## Target substitution energy search across bismuth-doped crystals that contain germanium

We go through 9 bismuth-doped crystals that contain germanium one at a time, computing the substitution energy with PBEsol in the unnamed plane-wave code, until one lands within 0.08 eV of 1.34 eV. The changes in volume per atom of the candidates come from earlier calculations and are listed below.

| candidate | crystal structure | defect | change in volume (%) |
|---|---|---|---|
| GaIn3GeTe5 | Imm2 | Bi-doped, cell of 30 atoms | 0.09 |
| SiGeSn2 | P3m1 | Bi-doped, cell of 32 atoms | 1.10 |
| CdCu2GeS4 | Pmn2_1 | Bi-doped, cell of 32 atoms | 3.22 |
| Si2GeSn | P3m1 | Bi-doped, cell of 36 atoms | 1.75 |
| Si5Ge | P-3m1 | Bi-doped, cell of 48 atoms | 1.31 |
| WSiGe | Amm2 | Bi-doped, cell of 24 atoms | 3.45 |
| Si2Ge3Sn | P3m1 | Bi-doped, cell of 24 atoms | 1.29 |
| Ge3Sn | P3m1 | Bi-doped, cell of 36 atoms | 2.22 |
| Mg2HfGeO6 | R3 | Bi-doped, cell of 40 atoms | 1.17 |

For bismuth-doped crystals that contain germanium, earlier results link a larger change in volume per atom to a higher substitution energy in most cases. That guides which candidate comes next.

We start with Bi-doped Mg2HfGeO6 and get 7.82 eV. That is too high, so we move to a crystal with a smaller change in volume per atom: Bi-doped GaIn3GeTe5, at 0.09 %. It gives 0.63 eV. The result lies below the target. Next is Bi-doped SiGeSn2, whose change in volume per atom is larger (1.10 %), and it yields 0.76 eV. The search stops here after three runs. The results so far and the search rule put the wanted change in volume per atom between 1.10 % and 1.17 %, but none of the untried candidates falls in that range. The closest result is 0.76 eV for Bi-doped SiGeSn2.